## MgCo4Ge (P-6m2): reaching a target lattice parameter a by varying the pressure

For MgCo4Ge (P-6m2), we look for the pressure that brings the lattice parameter a to 4.05 Å, allowing a tolerance of 0.01 Å. Each run is a PBE calculation in VASP. We are restricted here to a fixed set of settings, namely 0, 5, 10 and 15 GPa.

At 0 GPa, the first calculation yields 4.14 Å. The result is too high. Physics helps with the next choice here: pressure usually shortens the lattice parameters. Following this, we move to 10 GPa, which gives 4.05 Å. That lies close enough to the target of 4.05 Å, and the search is complete after two runs.